Which of 9 films with (100) faces reaches a minimum direct gap of 3.94 eV, within 0.20 eV? Candidates are calculated one after another with PBEsol in VASP. Earlier calculations provide the following mean nearest-neighbour distances for the candidates.

```
candidate         crystal structure    film  mean nearest-neighbour distance (Å)
YScInN3(100)                   C2/m  14.7 Å                                 2.20
CuSbS2(100)                    Pnma   9.0 Å                                 2.33
CsCSN(100)                     Pnma  15.9 Å                                 1.78
Al2Ga3Sb4As(100)               Imm2   4.3 Å                                 2.56
NaBF4(100)                     Cmcm  10.2 Å                                 1.56
In3As2N(100)                   Imm2   4.0 Å                                 2.25
Ca2ZnN2(100)                 I4/mmm   3.6 Å                                 1.97
MgZn2O3(100)                 Cmc2_1  14.6 Å                                 1.94
ZrTiO4(100)                   I-4m2   3.9 Å                                 1.90
```

Earlier results for films with (100) faces show that those with a larger mean nearest-neighbour distance mostly have a smaller minimum direct gap. This guides the choice of the next candidate.

The first candidate is Al2Ga3Sb4As(100), with a minimum direct gap of 0.77 eV. The result is below target. Next is YScInN3(100), with a smaller mean nearest-neighbour distance of 2.20 Å, giving 0.52 eV. YScInN3(100) shifted the value the wrong way. Mean nearest-neighbour distance does not account for everything here. CsCSN(100) follows, chosen for its smaller mean nearest-neighbour distance of 1.78 Å. Result: 4.30 eV. Estimating linearly, the target corresponds to a mean nearest-neighbour distance of about 1.82 Å. ZrTiO4(100), at 1.90 Å, is run next and gives 3.90 eV. This is close enough to 3.94 eV. The crystal sought has been found after four runs.